I searched 14 crystals that contain aluminium for an effective hole mass of 1.06 mₑ, allowing 0.09 mₑ either way, calculating one candidate at a time with revTPSS in VASP 6.6.1. All structures come from an earlier relaxation with r2SCAN, and I used them as they were.

From earlier calculations I already have the band gap of every candidate. They are listed here:

```json
[
  {"candidate": "NbAlO4 (I-4m2)", "band gap (eV)": 1.7},
  {"candidate": "Al3SbAs2 (I-4m2)", "band gap (eV)": 1.2},
  {"candidate": "TaNbAl2O8 (Cm)", "band gap (eV)": 3.8},
  {"candidate": "Al2Ga3InAs6 (Cm)", "band gap (eV)": 0.7},
  {"candidate": "AlInCu2O4 (P2/m)", "band gap (eV)": 1.1},
  {"candidate": "Al2Ga3InP6 (Cm)", "band gap (eV)": 1.5},
  {"candidate": "ScAlIn2N4 (C2/m)", "band gap (eV)": 1.5},
  {"candidate": "Sc2AlIn2N5 (R-3m)", "band gap (eV)": 1.4},
  {"candidate": "AlFe2BiO6 (R3)", "band gap (eV)": 0.7},
  {"candidate": "Sc3AlInN5 (Imm2)", "band gap (eV)": 0.8},
  {"candidate": "Sc5AlInN7 (Cm)", "band gap (eV)": 0.8},
  {"candidate": "NbAlSiGeO8 (I-4m2)", "band gap (eV)": 3.4},
  {"candidate": "Al7Sb2As2P3 (R3m)", "band gap (eV)": 0.3},
  {"candidate": "La2ScAlSe6 (Fm-3m)", "band gap (eV)": 0.8}
]
```

The choice of candidates follows earlier results for crystals that contain aluminium: there, those whose band gap is larger mostly have an effective hole mass that is larger as well. I started with Al2Ga3InAs6, whose effective hole mass came out as 0.16 mₑ. To bring the value up, I turned to a crystal with a larger band gap. That was NbAlO4, at 1.7 eV, which gave 2.57 mₑ. A linear estimate from the last two results points to a band gap of about 1.1 eV. Among those left, AlInCu2O4 with 1.1 eV comes closest, and its result was 1.11 mₑ. This crystal is the one I was looking for, so the search ends here.